The question addressed here is which strain along [0001] under uniaxial stress brings the transverse strain of Ru (hcp) to -0.468 %, to within 0.050 %, and it is answered by a series of optB88-vdW calculations with VASP. Only the settings -2, -1, +1 and +2 % are admissible in the runs, which means that the search proceeds over these values alone.

We begin at -1 %, where the calculation yields 0.254 %. As the current result is too high and a crystal that is stretched in one direction usually shrinks across it, the search continues on the side this indicates, with +2 %. That run gives -0.439 %. With this value inside the tolerance, the search is complete after two runs.